The question is which pressure brings the minimum direct gap of InBSbP (R3m) to 0.755 eV, with a tolerance of 0.010 eV. It is answered with PW91 calculations in Quantum ESPRESSO 7.5. The calculations use geometries relaxed earlier with PBEsol. The available settings are limited to 0, 1.5, 3 and 6 GPa.

A first run at 0 GPa yields 0.652 eV. Starting from an extreme setting gave a value that is too low. That leaves settings on one side only, and the next run, with 3 GPa, gives 0.760 eV.

With this result the target of 0.755 eV is met within the tolerance, after two runs in total. An interpolation between the runs puts the exact value of 0.755 eV at about 2.86 GPa.